Calculations with G0W0@PBE in VASP 6.6.1 were used to find the pressure at which B3AsP2 (Pmm2) attains a minimum direct gap of 1.781 eV, within 0.008 eV. Relaxation of the crystal structures had been carried out with PBEsol before these calculations. Calculations can be performed only at the following settings: 0, 4, 8 and 16 GPa.

The calculation at 0 GPa, the first of the series, gave 1.843 eV. With the first run placed at the end of the range and its value found to be too high, the settings on one side were excluded. The calculation at 4 GPa followed and gave 1.798 eV. Since the last step approached the target without reaching it, the setting was moved further, to 8 GPa, yielding 1.756 eV. The search ended without a suitable setting. The target of 1.781 eV lies between the results for the neighbouring settings 4 GPa and 8 GPa, but neither is within the tolerance. The closer of the two is 4 GPa, with 1.798 eV, and a straight line between the two results reaches the target at about 5.6 GPa.

The table below gives every run in the sequence in which it was carried out.

| pressure (GPa) | minimum direct gap (eV) |
|---|---|
| 0 | 1.843 |
| 4 | 1.798 |
| 8 | 1.756 |